Biaxial strain in the (001) plane required for a given strain normal to the plane of CdGeP2 (I-42d)

For CdGeP2 (I-42d), the biaxial strain in the (001) plane is varied until the strain normal to the plane equals −0.832 % within 0.100 %. Each run uses SCAN+rVV10 in VASP. The settings at which a run can be performed are -1, -0.5, +0.5 and +1 %, and no intermediate values are available.

Starting point: −0.5 %, with a result of 0.564 %. So far the result is too high. It is known that a crystal that is stretched in a plane usually gets thinner across it. The next setting is therefore +1 %, and it yields −1.193 %.

Fitting a straight line to the last two results puts the target near +0.69 %. The run is made at +0.5 %, the nearest available setting, and gives −0.587 %. The search stops here without success. −0.832 % falls between the results for +0.5 % and +1 %, which are adjacent settings, and neither comes within the tolerance. The nearest value, −0.587 %, belongs to +0.5 %. Interpolating linearly gives about +0.70 % for the target.